Task: find the biaxial strain in the (001) plane at which the volume per atom of Ta2O5 (Cmmm) reaches 12.83 Å³, within 0.04 Å³. Calculations with LDA in SIESTA answer this. The answer must come from runs at -3.6, -2.4, -1.2 and 0 %, since these are the only settings that can be computed.

Run 1 is at -1.2 %: 13.11 Å³. Stretching a crystal usually gives it more volume. As the value is too high, -2.4 % is the next setting to try. It gives 12.81 Å³. That meets the target within the tolerance. The search stops here after two runs. The interpolated setting for exactly 12.83 Å³ is about -2.32 %.